One candidate at a time, calculations with MACE-MPA-0 in MACE 0.3.16 determine the density until one of 14 crystals of three elements gives 4.416 g/cm³ within 0.200 g/cm³. Each candidate comes with a known mean atomic mass, given below.

| candidate | mean atomic mass (u) |
|---|---|
| Si5SnC6 (P3m1) | 27.6 |
| InNiSb (half-Heusler) | 98.4 |
| Fe3CoNi8 (P2/m) | 58.0 |
| HfNbSe4 (P-4m2) | 97.9 |
| V2WC3 (I4/mmm) | 53.6 |
| Hf4NbC5 (I4/mmm) | 86.7 |
| MgSnO3 (cubic perovskite) | 38.2 |
| Mn3GaCo4 (I4/mmm) | 58.8 |
| CaOsS3 (I4/mcm) | 65.3 |
| BiPO5 (Cc) | 45.7 |
| TaAgO3 (cubic perovskite) | 67.4 |
| Nb3WC4 (Pm-3m) | 63.8 |
| Mg3Cu2O5 (Immm) | 28.0 |
| NbSi2C3 (Cmc2_1) | 30.9 |

Among crystals of three elements, a higher mean atomic mass mostly goes with a higher density, according to earlier results. The search uses this to choose candidates. The search starts with InNiSb, whose density comes out at 7.828 g/cm³. The result exceeds the target. The search moves to a lower mean atomic mass and takes Nb3WC4 (63.8 u), which gives 9.493 g/cm³. Against the rule of thumb, Nb3WC4 lands further from the target. The mean atomic mass is not all that counts. Since the value lies above the target, the search picks Si5SnC6, whose mean atomic mass of 27.6 u is lower. It gives 4.013 g/cm³. A straight line through the last two results reaches the target at a mean atomic mass near 30.3 u. Nearest among those left is NbSi2C3 (30.9 u), with a result of 4.389 g/cm³. With this match, the search concludes after four runs.